### Dependence of the mean nearest-neighbour distance of Al2Ga3InN6 (P3m1) on biaxial strain in the (0001) plane

The aim is to find the biaxial strain in the (0001) plane at which the mean nearest-neighbour distance of Al2Ga3InN6 (P3m1) reaches 1.961 Å, within 0.001 Å. Calculations with PBE in VASP are used to answer this. Because the runs were restricted to 0, +0.75, +1.5 and +2.25 %, intermediate settings are not considered here.

The first run, at 0 %, gives 1.953 Å. It is known that stretching a crystal usually moves its atoms apart. With the current value too low, the search therefore continues at +0.75 %, where the result is 1.957 Å.

A straight line through the last two runs reaches the target at about +1.50 %. The nearest available setting is +1.5 %, which gives 1.961 Å. That value is acceptable, and the search is complete.